At which biaxial strain in the (001) plane does the in-plane stress of Li2MnO3 (C2/m) attain -10.39 GPa, within a tolerance of 1.00 GPa? This question is addressed by LDA calculations in VASP 6.6.1. Runs could be performed exclusively at -3, -1.5, +1.5 and +3 %, and no intermediate settings were considered.

The search starts at +3 % and returns 9.37 GPa. The value obtained so far is too high. Since more stretching needs more tensile stress, the next run used -1.5 %, which gave -5.22 GPa.

A straight line through the last two runs reaches the target at approximately -3.1 %. The nearest available setting, -3 %, gives -10.94 GPa. This value lies within the tolerance, and the search therefore ends after three runs.